The question here is which share of Cr replaced by Mo gives NbCr2 (cubic Laves) a volume per atom of 16.244 Å³, within 0.200 Å³. We calculate the volume per atom with r2SCAN, using the unnamed plane-wave code. The calculations are possible at 0, 25, 50, 75 and 100 % and at no other setting.

The first run, at 50 %, gives 15.460 Å³. This is too low, and one run does not show which way to move, so we make a second run at 100 %. It gives 17.098 Å³.

We fit a straight line to the last two runs and find the target at roughly 74 %. Running at 75 %, the nearest available setting, gives 16.276 Å³. Since the value is within the tolerance, the search ends.